Here is the search for an ionisation energy of 5.6 eV, within 0.1 eV, among 10 films with (100) faces. Each candidate was calculated in turn with LDA in SIESTA 5.4.2. Relaxation of the structures was done earlier, with PBEsol. Earlier calculations already give the band gap of every candidate, listed below.

```
candidate      crystal structure    film  band gap (eV)
InAlN2(100)               Pna2_1   8.6 Å          1.114
Sr2MgWO6(100)               I4/m  11.1 Å          1.717
ScInO3(100)                 C2/m  11.5 Å          1.973
MgCdF4(100)                 Cmmm   7.0 Å          3.662
Ga2InP3(100)               I-4m2   3.9 Å          1.572
In5SbAs4(100)              I-4m2   8.8 Å          0.706
CsHF2(100)                I4/mcm   6.1 Å          6.769
HfVO4(100)                  Cmmm   6.5 Å          0.171
Al2GaP3(100)               I-4m2   3.9 Å          2.121
InB2P3(100)                 Imm2   3.4 Å          1.551
```

Earlier results for films with (100) faces show that those with a larger band gap mostly have a higher ionisation energy as well, so I used that to guide the choice. Starting with CsHF2(100), I got an ionisation energy of 7.7 eV. The value was above the target. Going to a smaller band gap meant MgCdF4(100), at 3.662 eV, which gave 8.7 eV. For MgCdF4(100) the result went the opposite way from what the band gap suggested, so the band gap is not the only factor. Since the result was too high, I moved to a crystal with a smaller band gap, In5SbAs4(100) (0.706 eV), and got 4.9 eV. A linear estimate from the last two results gives a band gap of about 1.251 eV. The nearest candidate still left was InAlN2(100) (1.114 eV), which gave 5.6 eV. This one fits, and the search ended after four runs.